The density of LaCu3Pt2 (P6/mmm) depends on the strain along [1-100] under uniaxial stress. We look for the setting that gives 11.88 g/cm³, within 0.01 g/cm³. Each run uses r2SCAN in VASP 6.6.1. Only a fixed set of settings is available: -1.6, -0.8, 0, +0.8 and +1.6 %.

Run one uses 0 % and yields 11.82 g/cm³.

Physics points the way here: stretching a crystal usually lowers its density. With the value too low, we pick -1.6 %. The result is 11.88 g/cm³.

This lies within the tolerance of the target, so the search ends.